Which of 9 crystals that contain indium has a formation energy of −0.861 eV/atom, within 0.030 eV/atom? The formation energy is calculated with r2SCAN in the unnamed code, one candidate at a time.

The mean nearest-neighbour distance of every candidate is known from previous calculations. Here they are.

| candidate | structure | mean nearest-neighbour distance (Å) |
|---|---|---|
| Al3Ga2InP6 | P31m | 2.38 |
| Ti2InN | R3m | 2.31 |
| In3Au2Sn | R-3m | 2.85 |
| Ga3In5Ni4 | P-43m | 2.57 |
| In6SbAs3P2 | Cm | 2.61 |
| InCuSn | Amm2 | 2.84 |
| InAgHg2Se4 | Cm | 2.62 |
| GaIn2As3 | I-4m2 | 2.56 |
| AlIn4As3P2 | I-4m2 | 2.55 |

Past calculations on crystals that contain indium point to a trend. A larger mean nearest-neighbour distance mostly comes with a higher formation energy. This guides the choice of candidates. First up is GaIn2As3, with a result of −0.395 eV/atom. The result is too high. The next pick is Ti2InN, with a smaller mean nearest-neighbour distance of 2.31 Å. It returns −1.193 eV/atom. The last two results define a straight line. It reaches the target at a mean nearest-neighbour distance of roughly 2.41 Å. Al3Ga2InP6, at 2.38 Å, is the nearest candidate left, and it gives −0.600 eV/atom. Here the search comes to an end. The results and the guiding rule suggest that the mean nearest-neighbour distance of the wanted crystal lies between 2.31 Å and 2.38 Å. Every untried candidate lies outside that range. The best result, −0.600 eV/atom, belonged to Al3Ga2InP6. That closes the search after three runs.